Task: find, among 10 crystals that contain silicon, a crystal whose density is 1.907 g/cm³ (tolerance 0.200 g/cm³). Method: r2SCAN+D3(BJ)-ATM, program: unnamed code, one candidate per run.

The following table lists the mean atomic mass of the candidates, which is known beforehand.

```
candidate     structure  mean atomic mass (u)
MgZn2Si3N6         P31m                 26.95
Mg2Zn2SiSnO8       Imm2                 32.44
ZrSiO4            F-43m                 30.55
TiSi3O8           P-4m2                 21.68
Ti2Ta2NbSi5         R3m                 69.10
HfSi3O8            P2/m                 32.56
ZrSiO4             P2/c                 30.55
ZrTi2VSi4          Pmmm                 43.78
ZnSiN2             P3m1                 30.37
WSi3O8             Immm                 33.01
```

For crystals that contain silicon, earlier results indicate that the density is mostly higher where the mean atomic mass is higher. The choice of candidates follows this trend.

The search begins with ZnSiN2, which gives 4.863 g/cm³. The value is above the target. The next candidate, TiSi3O8, has a lower mean atomic mass of 21.68 u and yields 1.943 g/cm³. The tolerance is met, and the search ends with this crystal.